### Selecting from crystals that contain carbon by density

The task: find which of 13 crystals that contain carbon reaches a density of 10.1 g/cm³, within 0.4 g/cm³, calculating one candidate at a time with PBE in VASP. Known values of mean atomic mass for the candidates:

| candidate | structure | mean atomic mass (u) |
|---|---|---|
| Ru2C | Pbcn | 71.38 |
| NbC4 | I4/mmm | 28.19 |
| Hf5C3 | Pm-3m | 116.06 |
| B3C | Fm-3m | 11.11 |
| Na3TlC | P4mm | 57.07 |
| Ge4BC3 | Pm-3m | 42.17 |
| TiC3 | P-6m2 | 20.98 |
| Os4C | Im-3m | 154.59 |
| Cs3C | Cu3Au type | 102.69 |
| HfC4 | I4/mmm | 45.31 |
| Ti2InC6 | Fm-3m | 31.40 |
| Ti4C3 | C2/m | 32.50 |
| SiC7 | P3_1 | 14.02 |

For crystals that contain carbon, earlier results link a higher mean atomic mass to a higher density in most cases, which guides the choice of candidate.

The first candidate is Ti4C3, with a density of 4.7 g/cm³. Too low. Moving to a higher mean atomic mass, the next candidate is Ru2C (71.38 u), which yields 10.3 g/cm³. Being close enough to 10.1 g/cm³, this crystal ends the search.